### Pressure as a control on the Fermi velocity of Pt3Sn (Cu3Au type)

We ask at which pressure the Fermi velocity of Pt3Sn (Cu3Au type) reaches 3.088 ×10⁵ m/s, within 0.005 ×10⁵ m/s, and answer this with LDA (VWN) calculations in FLEUR MaX-R8.1. The geometries were taken from an earlier relaxation with r2SCAN. No settings other than 0, 2, 4 and 6 GPa were considered in the runs.

We begin at 2 GPa, where the calculation yields 3.120 ×10⁵ m/s. This is too high, and a single run does not show which way to go, so a second run is made at 0 GPa. It gives 3.085 ×10⁵ m/s. The target is reached at 0 GPa, where the value is 3.085 ×10⁵ m/s.